At which thickness of a film with (101) faces does the density of states near the Fermi level of Tl2Au (I4/mcm) reach 0.405 states/eV per atom, within 0.006 states/eV per atom? I answer this with PBE calculations in SIESTA. I took the structures from an earlier relaxation with PBEsol. Runs are possible at 4.4, 6.7, 8.9 and 11.1 Å, and at no settings outside this list.

The first run, at 11.1 Å, gives 0.360 states/eV per atom. Run one was made at the extreme setting and fell short of the target. With the remaining settings all on one side, 6.7 Å came next. Its result was 0.460 states/eV per atom. I choose 8.9 Å, between 6.7 Å and 11.1 Å, because the target lies between their results. This gives 0.401 states/eV per atom. That is within the tolerance, so the search stops here.